Matching a wanted maximum zone-centre phonon frequency without LO shift among crystals of space group Pnnm

Goal: find which of 13 crystals of space group Pnnm has a maximum zone-centre phonon frequency without LO shift of 206.65 cm⁻¹, within 10.00 cm⁻¹. Candidates are calculated one at a time with PBEsol in GPAW. The table lists the volume per atom of each candidate as obtained in earlier calculations.

| candidate | volume per atom (Å³) |
|---|---|
| InS | 22.944 |
| LiAgS2 | 17.962 |
| MgCl2 | 21.262 |
| CaBr2 | 31.975 |
| OsSe2 | 18.166 |
| CaCl2 | 27.282 |
| RuP2 | 14.319 |
| OsAs2 | 16.817 |
| FeP2 | 12.412 |
| RuAs2 | 16.572 |
| InSe | 25.329 |
| LiAuS2 | 18.865 |
| RuSe2 | 17.947 |

For crystals of space group Pnnm, earlier results link a larger volume per atom mostly to a lower maximum zone-centre phonon frequency without LO shift. The next candidate is chosen accordingly. RuSe2 comes first and gives 288.69 cm⁻¹. This is too high, so next is a crystal with a larger volume per atom: InS, with 22.944 Å³. It gives 319.54 cm⁻¹. The result for InS runs against the rule of thumb, showing that volume per atom is not the only factor. We continue. Since the value is too high, we pick CaBr2, whose volume per atom is larger at 31.975 Å³. The result is 211.34 cm⁻¹. With the target, 206.65 cm⁻¹, met, this is the crystal sought. The search ends after three runs.